# Finding the share of Ti replaced by Sc that gives TiSi (Pnma) a target distance to the site's neighbours

At which share of Ti replaced by Sc does the distance to the site's neighbours of TiSi (Pnma) come to 2.6293 Å, within 0.0040 Å? We answer this with PBE calculations in VASP. Runs are available at 0, 6.25, 12.5 and 25 % and at no other setting.

The search begins at 25 %, which gives 2.7155 Å.
The opening run at the edge of the range returns a value above the target. That leaves settings on one side only, and 6.25 % comes next, with a result of 2.6801 Å.
Still short of the target, we push on in the same direction to 0 %, which gives 2.6279 Å.
This falls inside the tolerance, and no further run is needed.